Among 11 crystals that contain oxygen, one is sought with a minimum direct gap of 1.74 eV, within 0.10 eV. Since each minimum direct gap must be calculated with rev-vdW-DF2 in CP2K 2026.2, the candidates are taken one by one.

The table below lists the mean nearest-neighbour distance of every candidate, taken from earlier calculations.

```
candidate         mean nearest-neighbour distance (Å)
Ba2PbO4 (I4/mmm)                               2.2950
CdSn3O4 (P4mm)                                 2.2568
SnO2 (P6_422)                                  1.9549
MgH2O2 (P-3m1)                                 1.2081
Sr2ZnWO6 (Fm-3m)                               2.1128
SrO (P4/nmm)                                   2.4659
Nb2O5 (Cmcm)                                   1.8812
LiGaO2 (R-3m)                                  2.0597
TaNbAg2O6 (R3)                                 2.0306
BAsO4 (I-4)                                    1.5236
Na2HgO2 (I4/mmm)                               2.1483
```

Among crystals that contain oxygen, a larger mean nearest-neighbour distance has mostly been found together with a smaller minimum direct gap in earlier results. The search makes use of this.

Starting with Ba2PbO4, the minimum direct gap is found to be 1.56 eV.

The value is below the target, which points to a smaller mean nearest-neighbour distance. Accordingly, Na2HgO2 (mean nearest-neighbour distance 2.1483 Å) is calculated and gives 1.82 eV.

This agrees with the target of 1.74 eV within the tolerance, which identifies the crystal sought after two runs.